At which biaxial strain in the (001) plane does the mean nearest-neighbour distance of Ni4SiGe3 (Pm) come to 2.3211 Å, to within 0.0010 Å? Calculations with r2SCAN in VASP are used to answer this. Calculations are available only at the following settings: -2, -1, 0, +1 and +2 %.

The first run, at 0 %, gives 2.3095 Å. So far the result is too low. It is known that stretching a crystal usually moves its atoms apart. The search therefore moves to +1 %, which yields 2.3152 Å. Linear estimation from the two latest results suggests a setting of about +2.0 %. The nearest one available, +2 %, returns 2.3209 Å. The result is within the tolerance, so no further run is needed. In total, three runs were made.